Using LAK in VASP, we calculate the density of states near the Fermi level of 8 crystals that contain boron one by one until one reaches 0.265 states/eV per atom within 0.007 states/eV per atom. All calculations use structures relaxed with rev-vdW-DF2.

Each candidate's mean atomic mass is known beforehand:

| candidate | structure | mean atomic mass (u) |
|---|---|---|
| AlBAs2 | C2/m | 46.91 |
| B2PN | P-3m1 | 16.65 |
| B2AsN | P-3m1 | 27.64 |
| B2TeC | P3m1 | 40.31 |
| BSbN2 | C2/m | 40.15 |
| B2SbN | P-3m1 | 39.35 |
| BSbN2 | Pmmn | 40.15 |
| AlBP2 | C2/m | 24.93 |

The choice is guided by earlier results for crystals that contain boron: there, a higher mean atomic mass mostly means a lower density of states near the Fermi level.

B2AsN comes first and gives 0.225 states/eV per atom. Below target. The next candidate, AlBP2, has a lower mean atomic mass of 24.93 u and gives 0.229 states/eV per atom. The value falls short, so we choose a lower mean atomic mass. B2PN, with 16.65 u, gives 0.265 states/eV per atom. That matches the target of 0.265 states/eV per atom, so this crystal is the one sought. The search ends after three runs.